# Strain along [1-100] under uniaxial stress required for a target density in TaCo6Ge6 (P6/mmm)

This entry documents a search for the strain along [1-100] under uniaxial stress at which TaCo6Ge6 (P6/mmm) attains a density of 9.45 g/cm³ (tolerance 0.01 g/cm³), using MACE-MPA-0 in MACE. Results exist for the settings -2, -1, 0, +1 and +2 % only. Intermediate settings were not computed.

A first calculation at 0 % gives 9.53 g/cm³. As stretching a crystal usually lowers its density, and the value obtained so far was too high, the search continued with +1 %. The result was 9.49 g/cm³. On a straight line through the last two results, the target lies at approximately +2.0 %. At +2 %, the closest available setting, the value is 9.45 g/cm³. The result is close enough to 9.45 g/cm³, so no further runs are needed. The search took three runs.

The runs described above are listed in the table below in the order in which they were carried out.

```
strain (%),density (g/cm³)
0,9.53
1,9.49
2,9.45
```